In this section, the pressure was sought at which the Young's modulus of AlH3 (R-3c) reached 111.23 GPa to within 2.00 GPa. The runs were made with PBEsol in Quantum ESPRESSO. No settings other than 0, 1.5, 3, 4.5 and 6 GPa could be used for the runs.

The value obtained in the first run, at 3 GPa, was 120.90 GPa. As the result lay above the target and the direction was not yet known, a second run was made at 6 GPa. This gave 137.72 GPa.

A straight line through the last two runs reached the target at about 1.3 GPa. The nearest available setting was 1.5 GPa, which gave 111.15 GPa. Since the value was within the tolerance, the search concluded, having required three runs in all.